Finding the pressure that gives Ge2SnTe3 (P4/mmm) the wanted mean nearest-neighbour distance

The task is to find out at which pressure the mean nearest-neighbour distance of Ge2SnTe3 (P4/mmm) equals 2.9474 Å, within 0.0060 Å, using calculations with PET-OMat-S in UPET 0.3.1. One practical point before we go on: calculations can be done only at 0, 2, 4, 6 and 8 GPa.

The first run, at 8 GPa, gives 2.8981 Å.

So far the value is too low. Here some physics helps: pressure usually brings the atoms closer together. Following that, we try 4 GPa and get 2.9502 Å. Good, that lies within the tolerance of the target value. The search ends here.